**Which of the films with (110) faces meets a target surface energy**

Which of 13 films with (110) faces has a surface energy of 2.402 J/m², within 0.080 J/m²? The surface energy is calculated with r2SCAN in VASP, one candidate at a time. Earlier calculations already give the mean nearest-neighbour distance of each candidate:

| candidate | crystal structure | film | mean nearest-neighbour distance (Å) |
|---|---|---|---|
| TaC(110) | zinc blende | 13.6 Å | 2.0537 |
| NiRu(110) | P4/mmm | 9.1 Å | 2.5069 |
| SnAs(110) | rock salt | 8.1 Å | 2.7191 |
| HfNiSn(110) | half-Heusler | 8.6 Å | 2.5389 |
| Pb3TeSe2(110) | P2/m | 11.4 Å | 2.9340 |
| MgScGa(110) | half-Heusler | 9.0 Å | 2.7467 |
| Ag5Au4(110) | I4/mmm | 12.2 Å | 2.8802 |
| Ga2GeS(110) | I-42d | 7.9 Å | 2.3926 |
| PbSe(110) | rock salt | 8.6 Å | 2.8639 |
| ZrTiCN(110) | P4/mmm | 9.0 Å | 2.1472 |
| TaFeSb(110) | half-Heusler | 10.4 Å | 2.4836 |
| CsNa2Bi(110) | Heusler | 8.6 Å | 3.4050 |
| MgIr2Si(110) | Heusler | 8.4 Å | 2.5269 |

Among films with (110) faces, a larger mean nearest-neighbour distance has mostly gone with a lower surface energy in earlier results. That is used here to pick candidates.

1. The first candidate is PbSe(110), with a surface energy of 0.306 J/m².
2. Since the value falls short, we turn to TaC(110), with a smaller mean nearest-neighbour distance of 2.0537 Å. The result is 2.378 J/m².

This is the crystal we were looking for, found after two runs.